Which biaxial strain in the (001) plane gives WMoO6 (P4/n) the wanted minimum direct gap

Calculations with PBE in Quantum ESPRESSO determine at which biaxial strain in the (001) plane the minimum direct gap of WMoO6 (P4/n) reaches 0.207 eV, to within 0.020 eV. The accessible settings are limited to 0, +0.5, +1 and +1.5 %.

At +0.5 %, the first run yields 0.430 eV.

Above the target, and with one run the way to go is unclear. The run at +1.5 % gives 0.200 eV.

This is within the tolerance, so the search ends.

Exactly 0.207 eV would follow at about +1.470 %, by interpolation between the runs.